The goal is to find, among 8 sheets that contain tellurium, a crystal whose ionisation energy is 6.10 eV to within 0.08 eV. The ionisation energy was computed with r2SCAN+D3(BJ)-ATM in the unnamed code, candidate by candidate.

The table below lists the band gap of each candidate, as known from earlier calculations.

| candidate | form | band gap (eV) |
|---|---|---|
| MoTeSe | 3 layers | 1.14 |
| CdMoTeO6 | 2 layers | 3.49 |
| HfTeSe | single layer | 0.25 |
| ScSbTe3 | 3 layers | 0.52 |
| GaTeCl | 3 layers | 2.60 |
| GeSbTe3 | 2 layers | 0.69 |
| GeBiTe3 | single layer | 1.36 |
| HfTeS | single layer | 0.23 |

What helps here is that, in earlier results for sheets that contain tellurium, a larger band gap has mostly come with a higher ionisation energy. So the band gap can guide which one to check.

I started with HfTeS, which gives 4.82 eV.

Too low. Moving to a larger band gap, the next candidate is GeBiTe3 (1.36 eV), which gives 5.46 eV.

A straight line through the last two results puts the target at a band gap of about 2.49 eV. Of the candidates left, GaTeCl is closest (2.60 eV), and it gives 6.82 eV.

After three runs, I have to report that the search came up empty. The results and the search rule both point to a band gap somewhere between 1.36 eV and 2.60 eV, and there's no untried candidate in that interval. GeBiTe3's value of 5.46 eV was the nearest we got.